Here's the question. At what pressure does the bulk modulus of C (diamond) reach 455.5 GPa, within 2.0 GPa? We answer it with PBE calculations in Quantum ESPRESSO 7.5. The choices are 0, 3, 6, 9 and 12 GPa. Those are the only settings we can run.

The first run is at 0 GPa, and it gives 433.2 GPa.
Too low at the extreme setting. So we can drop that end and look only the other way. 6 GPa is next. The result is 455.0 GPa.
This one is within the tolerance. So we are finished. It took two runs.